### Which of the crystals of space group P-4m2 has the wanted cohesive energy

The question is which of 8 crystals of space group P-4m2 has a cohesive energy of 3.6 eV/atom, within 0.1 eV/atom. We calculate the cohesive energy with AFQMC in the unnamed code with VASP 6.6.1, one candidate at a time. One thing to keep in mind: the structures were relaxed beforehand with a different method, r2SCAN. What we already know for every candidate is the mean atomic mass, listed here.

```
candidate  mean atomic mass (u)
InAlN2                    42.45
ZnCdO2                    52.45
MgZnO2                    30.42
HgZnTe2                  130.29
GaAgSe2                   83.88
CaZnO2                    34.36
In2AsP                    83.88
AlAgSe2                   73.20
```

So for crystals of space group P-4m2, the earlier results suggest a rule: when the mean atomic mass is higher, the cohesive energy is mostly lower. We use that to pick candidates. Let's begin with GaAgSe2. Its cohesive energy is 3.3 eV/atom. Since that's too low, we look for a lower mean atomic mass. For AlAgSe2 the mean atomic mass is 73.20 u, and the result is 3.6 eV/atom. This is close enough to the target of 3.6 eV/atom, so the search can stop with this crystal.